This section looks for an effective hole mass of 0.30 mₑ, within 0.05 mₑ, among 9 crystals of three elements. We compute the effective hole mass of each candidate separately, with vdW-DF-C09 in SIESTA.

The minimum direct gap of each candidate is known from earlier calculations. The values are listed below.

```json
[
  {"candidate": "LiScO2", "structure": "P6_3/mmc", "minimum direct gap (eV)": 3.72},
  {"candidate": "GaBP2", "structure": "P3m1", "minimum direct gap (eV)": 0.99},
  {"candidate": "Zn2HgTe3", "structure": "I-4m2", "minimum direct gap (eV)": 0.43},
  {"candidate": "CuBiO2", "structure": "Immm", "minimum direct gap (eV)": 0.52},
  {"candidate": "MgHgO2", "structure": "R-3m", "minimum direct gap (eV)": 2.19},
  {"candidate": "GaBP2", "structure": "R3m", "minimum direct gap (eV)": 1.20},
  {"candidate": "Al4SbAs3", "structure": "Amm2", "minimum direct gap (eV)": 0.83},
  {"candidate": "CaGe4S5", "structure": "I4/mmm", "minimum direct gap (eV)": 0.34},
  {"candidate": "HfPtSi", "structure": "half-Heusler", "minimum direct gap (eV)": 2.11}
]
```

Earlier results for crystals of three elements show that those with a larger minimum direct gap mostly have a larger effective hole mass. This guides the choice of candidate.

The first candidate is Zn2HgTe3. Its effective hole mass comes out at 0.09 mₑ.

This is too low. So a crystal with a larger minimum direct gap is next: Al4SbAs3, with a minimum direct gap of 0.83 eV. It gives 0.23 mₑ.

A straight line through the last two results puts the target at a minimum direct gap of about 1.03 eV. Of the crystals left, GaBP2 (P3m1) comes nearest, with 0.99 eV. It gives 0.32 mₑ.

The crystal matches the target within the tolerance. The search ends.